The strain along [001] under uniaxial stress is sought at which the density of Nb2WMoS8 (Cm) reaches 5.62 g/cm³, within 0.01 g/cm³. This is answered by calculations with PBE+D3(BJ) in VASP 6.6.1. Runs are possible only at -4.5, -3, -1.5 and 0 %.

The starting point is -4.5 %. There, 5.73 g/cm³ is found. The present value is too high. The side to search is set by a known relation: stretching a crystal usually lowers its density. Accordingly -1.5 % is used. It yields 5.62 g/cm³. The result is close enough to 5.62 g/cm³, and the search is complete.